The goal is a crystal with an electron affinity of 3.68 eV, within 0.02 eV. The candidates are 12 films that contain aluminium. We compute them one after another with r2SCAN+D3(BJ) in VASP 6.6.1. Structural relaxation preceded these calculations and used PBE.

Earlier calculations give the band gap of each candidate, as listed below.

| candidate | crystal structure | film | band gap (eV) |
|---|---|---|---|
| AlCuS2(110) | I-42d | 7.5 Å | 2.028 |
| Al4SbAsP2(11-20) | R3m | 6.1 Å | 0.287 |
| Al3AsP2(100) | I-4m2 | 3.9 Å | 2.390 |
| Al2O3(0001) | R-3c | 17.5 Å | 5.582 |
| AlBSbAs(11-20) | R3m | 3.9 Å | 1.541 |
| AlIn2AsP2(11-20) | P3m1 | 10.4 Å | 1.389 |
| Al2AsP(11-20) | P3m1 | 7.9 Å | 2.132 |
| Al2GaAs2N(100) | Imm2 | 7.6 Å | 1.713 |
| AlGaInAs3(11-20) | P3m1 | 8.3 Å | 1.481 |
| Al3As2P(11-20) | P3m1 | 8.0 Å | 1.546 |
| Al2TeC(11-20) | R3m | 11.0 Å | 0.878 |
| Al2CS(11-20) | R3m | 10.4 Å | 1.230 |

The choice of candidates follows a trend in earlier results for films that contain aluminium. There, a larger band gap mostly comes with a smaller electron affinity.

The first candidate is Al3As2P(11-20). Its electron affinity comes out as 4.22 eV.

Since the value is above the target, we try Al3AsP2(100), with a larger band gap of 2.390 eV. This gives 3.66 eV.

The search is complete after two runs, as this crystal meets the target within the tolerance.